# The biaxial strain in the (001) plane that gives TiWO5 (Pmn2_1) a chosen strain normal to the plane

The target is a strain normal to the plane of 2.45 % for TiWO5 (Pmn2_1), within 0.20 %. The setting to vary is biaxial strain in the (001) plane. Each run uses PET-OMAD-S in UPET 0.3.1. The settings at which a calculation may be performed are restricted to -2.4, -1.2, +1.2 and +2.4 %.

The search begins at +2.4 %. There the value is -1.81 %. So far the result was too low. It is known that a crystal that is stretched in a plane usually gets thinner across it. That pointed to +1.2 % as the next setting. The run gave -0.94 %. The last two runs give a straight line. That line hits the target at roughly -3.5 %. So the next run is at -2.4 %. It yields 2.32 %. This result is within the tolerance. In total the search used three runs.